Target: a mean nearest-neighbour distance of 2.2087 Å for SnO (P4/nmm), within 0.0020 Å. The setting varied is biaxial strain in the (001) plane, and each run uses r2SCAN+D3(BJ) in VASP. No settings other than -1.2, 0, +1.2 and +2.4 % are available for calculation.

A first run at 0 % yields 2.2213 Å. Because stretching a crystal usually moves its atoms apart, a value that is too high points towards -1.2 %. That setting yields 2.2100 Å. That is close enough to 2.2087 Å, and the search finishes here.